**Finding the share of Sn replaced by Ge that gives Sn2SeS3 (C2) the wanted maximum zone-centre vibration frequency**

The goal is a maximum zone-centre vibration frequency of 366 cm⁻¹ for Sn2SeS3 (C2), within 6 cm⁻¹. We vary the share of Sn replaced by Ge and calculate each setting with PBEsol in the unnamed plane-wave code. We can run the calculations only at 0, 25, 50, 75 and 100 %.

Our first run uses 50 % and returns 389 cm⁻¹. Since the value is too high and one point gives no direction, we add a run at 75 %, which yields 391 cm⁻¹. We move away from the target, so the next run goes the other way, to 25 %, and yields 381 cm⁻¹. The last step goes the right way but not far enough, so we continue to 0 %. It gives 352 cm⁻¹. No setting reaches 366 cm⁻¹ within the tolerance. The target lies between the results for 0 % and 25 %, but neither comes close enough. The closest is 0 %, with 352 cm⁻¹. A straight line between the two results reaches 366 cm⁻¹ at about 12 %.